Finding the thickness of a film with (010) faces that gives MgCd2Te2Se (Cm) a set minimum direct gap

Goal: a minimum direct gap of 1.636 eV ± 0.040 eV for MgCd2Te2Se (Cm), by varying the thickness of a film with (010) faces. Calculations: PBEsol, GPAW 26.7.0. All structures had been relaxed with r2SCAN first. Runs can be made at 4.5, 6.7, 9 and 11.2 Å only.

The run at 6.7 Å comes out at 1.841 eV.

The value exceeds the target. A second run at 11.2 Å, to find the direction, gives 1.630 eV.

This matches 1.636 eV within the tolerance. The search ends after two runs.